**Looking for the right minimum direct gap among crystals that contain germanium**

In this exercise, we search 11 crystals that contain germanium for one with a minimum direct gap of 3.33 eV, to within 0.10 eV. Each candidate is calculated separately with GLLB-SC in GPAW. The structures used here come from an earlier relaxation with rev-vdW-DF2. The following table gives the known mean atomic mass for each candidate.

| candidate | structure | mean atomic mass (u) |
|---|---|---|
| GeTe | Cmcm | 100 |
| Ge3PbSe2S2 | Imm2 | 81 |
| Ge2SeS | P2_1/m | 64 |
| ZnGeO2 | C2/m | 43 |
| Ge3SnSe2S2 | Imm2 | 70 |
| Sc2Ge2Se5 | P-3m1 | 70 |
| Mg3GeO4 | Cm | 26 |
| Ge2BiSb3S8 | Cm | 70 |
| GeSnO2 | Aem2 | 56 |
| GeSiC2 | P-6m2 | 31 |
| Ge2As2Te5 | P-3m1 | 104 |

For crystals that contain germanium, a higher mean atomic mass mostly goes with a smaller minimum direct gap, according to earlier results. This helps us decide which candidate to try.

Our first run is for Mg3GeO4, which gives 4.38 eV. Since we are above the target, we move to a higher mean atomic mass and try ZnGeO2, with a mean atomic mass of 43 u. This gives 2.50 eV. The last two results, joined by a straight line, point to a mean atomic mass of about 35 u. Among those left, GeSiC2 is closest at 31 u. It gives 3.40 eV. We are within the tolerance now, so the search stops here with this crystal after three runs.